Which of 15 crystals of two elements has an electronic permittivity of 1.768, within 0.100? We calculate the electronic permittivity for one candidate at a time, with PBEsol in Quantum ESPRESSO. Before these calculations we relax all structures with PBE.

Here is the minimum direct gap of each candidate, as known from earlier calculations.

```
candidate          minimum direct gap (eV)
SiO2 (Fd-3m)                           5.5
BeF2 (P6_222)                          8.1
BeF2 (rutile)                          8.6
La2O3 (P-3m1)                          3.9
BaC2 (I4/mmm)                          2.2
NaCl (rock salt)                       4.8
Al2O3 (R-3c)                           5.8
HfO2 (Pca2_1)                          4.6
BeF2 (fluorite)                        7.2
AlN (zinc blende)                      3.9
Si3N4 (I-43d)                          4.1
AlP (zinc blende)                      3.0
AlN (P6_3/mmc)                         3.2
TiO2 (Fd-3m)                           3.2
AlN (wurtzite)                         4.0
```

The choice follows a trend from earlier results for crystals of two elements: a larger minimum direct gap mostly comes with a lower electronic permittivity. The search begins with HfO2, at an electronic permittivity of 4.962. Too high. BeF2 (P6_222) has a larger minimum direct gap, 8.1 eV. Its result is 1.752. This crystal fits the target of 1.768. We end the search here.